The question is at which biaxial strain in the (001) plane the strain normal to the plane of ErZnPb (half-Heusler) reaches 2.4 %, within 0.3 %. Calculations with SevenNet-l3i5 in SevenNet 0.13.0 answer it. Runs are available only at -3, -1.5, +1.5 and +3 %.

At -1.5 %, the first run gives 1.4 %.

So far the result is too low. Because a crystal that is stretched in a plane usually gets thinner across it, the search moved to -3 %. That run gave 2.9 %. The search ends without a match. The target of 2.4 % falls between the results for -3 % and -1.5 %. These are adjacent settings. Neither is within the tolerance. -3 % comes closest, at 2.9 %. Interpolating linearly gives about -2.5 %.